Matching a target bulk modulus within crystals that contain cobalt

This brief looks among 13 crystals that contain cobalt for one with a bulk modulus of 218.1 GPa, with a tolerance of 5.0 GPa. Runs use r2SCAN in GPAW, one candidate at a time. The table below lists the formation energy of every candidate, taken from earlier calculations.

| candidate | structure | formation energy (eV/atom) |
|---|---|---|
| ZrCoP | half-Heusler | −1.0159 |
| CoGe | P2_13 | −0.0473 |
| CoGe2 | I4/mcm | 0.0347 |
| CoPt3 | Cu3Au type | −0.1415 |
| CoGe2 | I4/mmm | 0.3595 |
| Al2Co | antifluorite | −0.1977 |
| MnCo2Si | Heusler | −0.4932 |
| ZrCoAs | half-Heusler | −0.9164 |
| MnCo2Ge | Heusler | −0.2883 |
| CoGe2 | rutile | 0.0469 |
| CoAg3 | Cu3Au type | 0.2728 |
| CoSi | P2_13 | −0.4775 |
| LiCoIrSi | F-43m | −0.5088 |

For crystals that contain cobalt, earlier results show formation energy and bulk modulus mostly moving in opposite directions: a higher formation energy usually means a lower bulk modulus. I pick candidates accordingly.

Starting with CoSi, I obtain 248.2 GPa. The result is above the target. Next is Al2Co, whose formation energy is higher at −0.1977 eV/atom. It gives 126.9 GPa. Below the target, so the next candidate should have a lower formation energy. MnCo2Ge, at −0.2883 eV/atom, gives 215.0 GPa. It matches the target of 218.1 GPa, and I stop after three runs.